**The band gap across crystals of space group I-42d: locating a target value**

Sequential PBEsol calculations in GPAW 26.7.0 with local orbitals are used to identify, among 9 crystals of space group I-42d, a crystal with a band gap of 1.932 eV within 0.100 eV. Crystal structures were relaxed beforehand with r2SCAN.

The following table lists the known mean atomic mass of each candidate.

```
candidate  mean atomic mass (u)
GaCuTe2                      97
GeSnP2                       63
BeSiN2                       16
NaInS2                       50
MgGeP2                       40
Be2SeS                       32
CdGeP2                       62
GePbP2                       85
InCuSe2                      84
```

For crystals of space group I-42d, a smaller band gap is mostly found together with a higher mean atomic mass, according to earlier results. Candidates are chosen accordingly. For InCuSe2, the first candidate, the calculated band gap is 0.000 eV. The result is too low. Next is a crystal with a lower mean atomic mass: NaInS2, with 50 u. It gives 1.950 eV. This is the crystal that was sought, and the search ends.